## Searching crystals that contain oxygen for a target band gap

This page records a search among 8 crystals that contain oxygen for a band gap of 0.68 eV, with a tolerance of 0.10 eV. Each candidate is calculated in turn with PBEsol in GPAW. The mean nearest-neighbour distance of each candidate is already known from earlier calculations and is listed below.

| candidate | structure | mean nearest-neighbour distance (Å) |
|---|---|---|
| MgTiO3 | C2/m | 1.8547 |
| CaMgCrO4 | I4mm | 1.9284 |
| La2ScTiO6 | P4/mmm | 2.1333 |
| Ba2LaCu2BiO7 | Pmm2 | 2.2029 |
| Ca3SbPO8 | R3m | 1.8366 |
| YBi2ClO4 | P4/mmm | 2.3776 |
| ZnCdRh4O8 | F-43m | 2.0414 |
| BaAlBO3F2 | P-62c | 1.7333 |

Previous results for crystals that contain oxygen point to a trend: a larger mean nearest-neighbour distance mostly comes with a smaller band gap. The search follows this trend. We start with BaAlBO3F2, which gives 6.29 eV. Too high, then, so we look for a larger mean nearest-neighbour distance and pick Ba2LaCu2BiO7 (2.2029 Å). The result is 0.00 eV. From a straight line through the last two results, the mean nearest-neighbour distance we want is about 2.1521 Å. The nearest remaining candidate is La2ScTiO6 (2.1333 Å), giving 0.00 eV. Since the value is too low, a crystal with a smaller mean nearest-neighbour distance comes next. That is ZnCdRh4O8, at 2.0414 Å, and it yields 0.66 eV. That matches the target of 0.68 eV, and the search stops after four runs.